The aim is to identify, among 9 films with (10-10) faces that contain tin, a crystal whose surface energy is 0.8 J/m² within 0.1 J/m². Candidates are calculated sequentially with PBEsol, using Quantum ESPRESSO 7.5.

The mean nearest-neighbour distance of each candidate is known from earlier calculations and is listed below.

```
candidate,crystal structure,film,mean nearest-neighbour distance (Å)
Sn3N4(10-10),P6_3/m,7.6 Å,2.015
KSnAs(10-10),P6_3mc,14.2 Å,2.874
CoCu3Sn4(10-10),P-3m1,3.5 Å,2.511
CdNiSn2(10-10),P-3m1,7.3 Å,2.571
Sn3Se2S(10-10),P-3m1,14.4 Å,2.759
LiAuSn2(10-10),P-3m1,3.8 Å,2.657
Ni6Cu2AuSn3(10-10),P-3m1,10.9 Å,2.488
CuAuSn2(10-10),P-3m1,14.7 Å,2.640
CoCuSn2(10-10),P-3m1,3.4 Å,2.496
```

Earlier results for films with (10-10) faces that contain tin show that those with a larger mean nearest-neighbour distance mostly have a lower surface energy. This guides the choice of candidates.

The first calculation, for Sn3Se2S(10-10), gives 0.4 J/m². As the result lies below the target, CoCu3Sn4(10-10) is chosen next for its smaller mean nearest-neighbour distance of 2.511 Å. It yields 1.0 J/m². The last two results, taken on a straight line, reach the target at a mean nearest-neighbour distance of approximately 2.594 Å. The candidate closest to this value is CdNiSn2(10-10) (2.571 Å), for which the result is 0.9 J/m². This lies within the tolerance, which identifies this crystal as the one sought.